# The biaxial strain in the (001) plane at which BaTiO3 (cubic perovskite) reaches the target mean nearest-neighbour distance

For BaTiO3 (cubic perovskite), the mean nearest-neighbour distance is to be brought to 2.1607 Å, within 0.0010 Å, by varying the biaxial strain in the (001) plane. Calculations with PET-OMat-S in UPET supply the values. Results can be obtained at -1.6, -0.8, 0, +0.8 and +1.6 %, but not at intermediate settings.

A first calculation at 0 % yields 2.1838 Å. The current result is too high, and stretching a crystal usually moves its atoms apart. This points to -1.6 % as the next setting. The run there gives 2.1604 Å. The search ends here, after two runs. The result is within the tolerance. For exactly 2.1607 Å, interpolation between the runs suggests a setting of about -1.579 %.